For CdCu2GeTe4 (I-4), the biaxial strain in the (001) plane that brings the volume per atom to 29.260 Å³ within 0.050 Å³ was sought through calculations with SevenNet-l3i5 in SevenNet. Results can be obtained at -4.5, -3, -1.5 and 0 %, and at no other settings.

A first run was made at 0 % and gave 29.584 Å³. Because stretching a crystal usually gives it more volume, a value that is too high indicates on which side the next setting should lie. Accordingly, -1.5 % was tried, with a result of 29.287 Å³. This lies within the tolerance, and the search was ended after two runs.